Matching a wanted density of states near the Fermi level among crystals that contain molybdenum

We have 10 crystals that contain molybdenum and want one with a density of states near the Fermi level of 0.36 states/eV per atom, allowing 0.03 states/eV per atom. Calculations with LDA in the unnamed plane-wave code are made for one candidate at a time.

Earlier calculations give the following values of mean nearest-neighbour distance for the candidates.

```json
[
  {"candidate": "Al6CuRuMo (I4mm)", "mean nearest-neighbour distance (Å)": 2.4899},
  {"candidate": "AlFe2Mo (Heusler)", "mean nearest-neighbour distance (Å)": 2.4819},
  {"candidate": "AlCo2Mo (Heusler)", "mean nearest-neighbour distance (Å)": 2.4934},
  {"candidate": "Ti2Cu3Mo (P3m1)", "mean nearest-neighbour distance (Å)": 2.5860},
  {"candidate": "Sr2TiMoO6 (I4/m)", "mean nearest-neighbour distance (Å)": 2.0875},
  {"candidate": "AlOs2Mo (Heusler)", "mean nearest-neighbour distance (Å)": 2.6240},
  {"candidate": "MnMoN2 (P6_3/mmc)", "mean nearest-neighbour distance (Å)": 2.0519},
  {"candidate": "Hf2MoN3 (Immm)", "mean nearest-neighbour distance (Å)": 2.1835},
  {"candidate": "TaMoSe4 (P-6m2)", "mean nearest-neighbour distance (Å)": 2.5349},
  {"candidate": "MnMo (CsCl type)", "mean nearest-neighbour distance (Å)": 2.5393}
]
```

A useful guide comes from earlier results for crystals that contain molybdenum. Those with a larger mean nearest-neighbour distance mostly have a higher density of states near the Fermi level, so we pick candidates with this in mind.

We begin with AlFe2Mo, for which the calculation gives 0.92 states/eV per atom.

The result is above the target. We therefore try Hf2MoN3, with a smaller mean nearest-neighbour distance of 2.1835 Å, and obtain 0.36 states/eV per atom.

That is close enough to the target of 0.36 states/eV per atom, so this crystal is our answer.